This example searches among 9 crystals that contain aluminium. The goal is a band gap of 4.43 eV, within 0.10 eV. Each run calculates one candidate with HSE06 in the unnamed plane-wave code. The crystal structures were relaxed beforehand with PBEsol.

For every candidate we already know the mean atomic mass. The table gives it.

| candidate | structure | mean atomic mass (u) |
|---|---|---|
| AlCuC2O6 | R-3 | 21.05 |
| Al3GaIn2P6 | Cm | 47.18 |
| AlBN2 | R3m | 16.45 |
| Al2Ga5InN8 | P-42m | 39.34 |
| AlGaIn4N6 | P3m1 | 53.34 |
| AlIn3C2O2 | P3m1 | 53.43 |
| Al3FeNi4 | Cmmm | 46.45 |
| AlInCdO4 | R3m | 45.46 |
| GaAlAs2 | P3m1 | 61.64 |

Among crystals that contain aluminium, a higher mean atomic mass mostly goes with a smaller band gap. This is known from earlier results, and it guides our choice.

First we calculate Al2Ga5InN8. This gives 3.06 eV. The value falls short of the target. Next is AlCuC2O6, with a lower mean atomic mass, namely 21.05 u. The calculation gives 3.42 eV. Too low. We move to a lower mean atomic mass and choose AlBN2 (16.45 u). This gives 4.39 eV. With 4.39 eV, AlBN2 meets the target. The search is over after three runs.